At which biaxial strain in the (001) plane does the minimum direct gap of K4AgAuSbAs (Cm) reach 1.191 eV, within 0.004 eV? I answer this with PBEsol calculations in VASP 6.6.1. Only the following settings can be used for a run: -0.75, 0, +0.75 and +1.5 %.

The first run, at +0.75 %, gives 1.163 eV.

The value is below the target. With a single run I cannot tell which direction raises it, so I try +1.5 % next and get 1.191 eV.

The value is within the tolerance, which completes the search in two runs.